## Finding the isotropic strain that gives BeTe (zinc blende) the wanted band gap

For BeTe (zinc blende) we search for the isotropic strain that gives a band gap of 2.48 eV within 0.01 eV. Each run is an r2SCAN calculation in the unnamed plane-wave code. Runs are possible only at 0, +0.5, +1, +1.5, +2, +2.5 and +3 %.

At 0 % the result is 2.37 eV.

Because the first run already used an extreme setting and its value was too low, the search can only move in one direction. We tried +1 % next, which gives 2.44 eV.

A straight line through the last two runs reaches the target at about +1.57 %. The nearest setting we can use is +1.5 %, and it gives 2.48 eV.

2.48 eV at +1.5 % meets the target of 2.48 eV, so we stop here after three runs.